The task is to find the biaxial strain in the (10-10) plane giving Ta6CN2 (P312) a mean nearest-neighbour distance of 2.1221 Å, to within 0.0020 Å. Runs are done with PET-OMAD-S in UPET 0.3.1. At present, runs can be done only at -1.6, -0.8, 0, +0.8 and +1.6 %.

The first result, at −0.8 %, is 2.1371 Å. It is known that stretching a crystal usually moves its atoms apart. With the value too high, the next setting is −1.6 %, and it gives 2.1215 Å. That lies within tolerance of the target of 2.1221 Å. The search ends after two runs.